## Adjusting the biaxial strain in the (001) plane to set the mean nearest-neighbour distance of Hg2SeS (Cm)

The aim here is to find the biaxial strain in the (001) plane at which Hg2SeS (Cm) has a mean nearest-neighbour distance of 2.5803 Å, to within 0.0010 Å, using PET-OMAD-S in UPET 0.3.1. Runs can be carried out at -1.2, 0, +1.2 and +2.4 % but not in between or beyond these settings.

The first run, at 0 %, gives 2.5720 Å. So far the value is too low. Since stretching a crystal usually moves its atoms apart, the next run moves to the side that this points to, with +1.2 %, and gives 2.5806 Å. With the result inside the tolerance around the target of 2.5803 Å, the search is complete.